## Target energy above the undeformed crystal of YN (rock salt): scan over shear strain ε_xy

The task was to find the shear strain ε_xy at which the energy above the undeformed crystal of YN (rock salt) reached 9.4 meV/atom, within 0.5 meV/atom. This was answered with calculations using r2SCAN in the unnamed code. Only the settings +0.29, +0.57, +0.86, +1.14, +1.43, +1.71 and +2 % were accessible to the calculations.

Starting at +1.71 %, the calculation returned 7.0 meV/atom. Because the energy rises as the crystal is deformed further, a value that was too low pointed towards +2 %. The run at +2 % gave 9.6 meV/atom. That result was close enough to 9.4 meV/atom, so the search stopped after two runs.